Formation energy as a selection criterion for crystals of four elements

From a set of 10 crystals of four elements, a crystal with a formation energy of -0.9138 eV/atom is sought, with a tolerance of 0.0900 eV/atom. The formation energy is computed for one candidate at a time using PBEsol in VASP 6.6.1. For all candidates, the volume per atom has already been calculated. The values are collected below.

| candidate | volume per atom (Å³) |
|---|---|
| Sr2TiCrO6 (P4/mmm) | 11.4 |
| Sr2NbSnO6 (I4/m) | 13.7 |
| MgCd5Se4S2 (P3m1) | 26.7 |
| Ba2SiGeN4 (I-4) | 14.8 |
| LiHf2GaO6 (Pmm2) | 13.2 |
| AlGaAsP3 (P3m1) | 21.7 |
| Ti4Sb2AsP (P2/m) | 18.3 |
| ZrHf2GeO8 (Cmmm) | 11.7 |
| Sr2MnTeO6 (I4/m) | 12.8 |
| TiTa2SiC2 (P-3m1) | 12.5 |

Earlier results for crystals of four elements show that those with a larger volume per atom mostly have a higher formation energy. This relation is used to guide the choice of candidates.

Sr2NbSnO6 is taken as the first candidate. The calculated formation energy is -2.6040 eV/atom. Being below the target, this result points to a crystal with a larger volume per atom. AlGaAsP3, whose volume per atom is 21.7 Å³, gives -0.1039 eV/atom. On a linear estimate from the last two results, the target corresponds to a volume per atom of about 19.1 Å³. The candidate nearest to this is Ti4Sb2AsP, at 18.3 Å³, and the calculation gives -0.7770 eV/atom. Being above the target, this result points to a crystal with a smaller volume per atom. Ba2SiGeN4, whose volume per atom is 14.8 Å³, gives -0.9234 eV/atom. With this result the search is complete after four runs. The crystal matches -0.9138 eV/atom within the tolerance.